This study searches for the thickness of a film with (10-10) faces that brings the mean nearest-neighbour distance of AlCo (R-3m) to 2.3614 Å, to within 0.0030 Å, using PBEsol calculations in GPAW. Only the settings 3.9, 4.6, 5.4 and 6.2 Å were available for the runs.

The first run, at 6.2 Å, gives 2.4048 Å. The opening run sat at one end of the available settings, and the value it produced was too high. The remaining candidates all lie on one side, so 4.6 Å comes next. Its result is 2.3623 Å. That value is close enough to the target of 2.3614 Å, and no further runs are needed.